The question is which share of Ir replaced by Co brings the shear modulus of Ir (fcc) to 243 GPa, within 7 GPa. Calculations with PBEsol in VASP answer it. The set of possible settings is limited to 0, 25, 50, 75 and 100 %.

The first run, at 50 %, gives 189 GPa. The value falls short of the target. One run cannot show which way to go. A second run at 0 % gives 243 GPa. This is close enough to 243 GPa. The search is complete.